Calculations with SevenNet-0, run in SevenNet 0.13.0, are used to locate the share of B replaced by Ga at which the lattice parameter a of BP (zinc blende) comes to 4.78 Å, with a tolerance of 0.05 Å. Calculations are available at 0, 25, 75 and 100 % and at no other settings.

At 0 %, the starting point, the result is 4.53 Å. The first run was placed at one end of the range of settings, and its result came out too low. Only settings on one side are left to try, so the search moves to 25 %, which gives 4.77 Å. This lies within the tolerance of the target, and the search ends after two runs.